The aim here is to identify, among 12 crystals that contain rhodium, a crystal whose density equals 10.7 g/cm³ within 0.2 g/cm³. Candidates are calculated one after another with SevenNet-l3i5 in SevenNet. Each candidate is listed below with its mean atomic mass, which does not need to be calculated.

| candidate | structure | mean atomic mass (u) |
|---|---|---|
| Al3NiRhRu | P4mm | 57.27 |
| RhGe | zinc blende | 87.77 |
| Co3Rh3W2 | Amm2 | 106.65 |
| CoRh | Imma | 80.92 |
| Al4Fe2CoRh | P4/mmm | 47.68 |
| RhBi | NiAs type | 155.94 |
| LuRh3B | Pm-3m | 98.90 |
| GdRh5 | P6/mmm | 111.97 |
| BaRh2As2 | I4/mmm | 98.60 |
| BaAgRhAs2 | I-4m2 | 99.59 |
| Al2RhRu | P2/m | 64.49 |
| Al3Co2Rh | P-3m1 | 50.29 |

The choice is guided by a trend in earlier results for crystals that contain rhodium: those with a higher mean atomic mass mostly show a higher density. The first calculation, for RhBi, gives a density of 11.9 g/cm³. To lower the result, the search moves to a lower mean atomic mass, selecting GdRh5 (111.97 u). The value obtained is 10.7 g/cm³. This crystal thus satisfies the criterion, and the search ends here.